We search 11 crystals that contain thallium for one whose density of states near the Fermi level equals 0.08 states/eV per atom within 0.02 states/eV per atom. Each candidate requires a calculation with r2SCAN+rVV10, carried out in VASP 6.6.1. The table below lists the volume per atom of every candidate, taken from earlier calculations.

| candidate | volume per atom (Å³) |
|---|---|
| TlAuH4 (Cmmm) | 12.880 |
| TlAuO2 (R-3m) | 14.325 |
| ErTl3 (Cu3Au type) | 26.197 |
| TlMo2BiO6 (Pmm2) | 13.033 |
| Sc2TlBi3 (P-6m2) | 30.065 |
| YTl (CsCl type) | 26.744 |
| Li2AlTl (Heusler) | 17.637 |
| TlGeTe3 (P-31m) | 32.053 |
| TlAgSe2 (I-4m2) | 24.640 |
| HfTlIrRu (F-43m) | 16.934 |
| TlSb2P3 (P-6m2) | 27.709 |

The choice is guided by earlier results for crystals that contain thallium, which show that those with a larger volume per atom mostly have a higher density of states near the Fermi level.

The search opens with Li2AlTl. Its density of states near the Fermi level is 0.28 states/eV per atom. This is too high, so a crystal with a smaller volume per atom is chosen next: TlAuO2, with a volume per atom of 14.325 Å³. It gives 0.28 states/eV per atom. The value is above the target, which points to a smaller volume per atom. Accordingly, TlAuH4 (volume per atom 12.880 Å³) is calculated and gives 0.08 states/eV per atom. This crystal is therefore the one that was sought, and the search ends here.